**Candidates among crystals that contain phosphorus for a required effective electron mass**

For 12 crystals that contain phosphorus, the effective electron mass is computed one by one with r2SCAN using VASP, until a value of 0.37 mₑ within 0.01 mₑ is found. Structural relaxation was carried out in advance with PBEsol.

Earlier calculations have given the minimum direct gap for every candidate. These values are collected below.

```
candidate           minimum direct gap (eV)
AlIn2Sb2P (I-4m2)                       0.7
KSnP (P6_3mc)                           1.4
GaInP2 (R3m)                            1.1
Al3GaSb3P (Cm)                          0.8
Ag5PS4Cl2 (Amm2)                        2.1
CdP2O6 (P-31m)                          5.3
AlGaSbP (R3m)                           0.9
Al5AsP4 (R3m)                           2.7
InBSbP (P3m1)                           0.7
Ga5As4P (R3m)                           1.2
Al3Ga4As6P (I-4m2)                      1.5
LuPO4 (I4_1/amd)                        6.8
```

In earlier results for crystals that contain phosphorus, the minimum direct gap and the effective electron mass mostly rise together: a larger minimum direct gap is accompanied by a larger effective electron mass. The choice of candidates follows this trend. A first calculation is made for InBSbP, giving 0.26 mₑ. Since the result is too low, a larger minimum direct gap is required. The candidate Ag5PS4Cl2 (2.1 eV) gives 0.26 mₑ. Too low a value calls for a larger minimum direct gap, and Al5AsP4, with 2.7 eV, is calculated next, yielding 0.32 mₑ. The value falls short of the target. Next, CdP2O6 is chosen for its larger minimum direct gap (5.3 eV), and 0.37 mₑ is obtained. The target, 0.37 mₑ, is met by this crystal, which is therefore the one sought.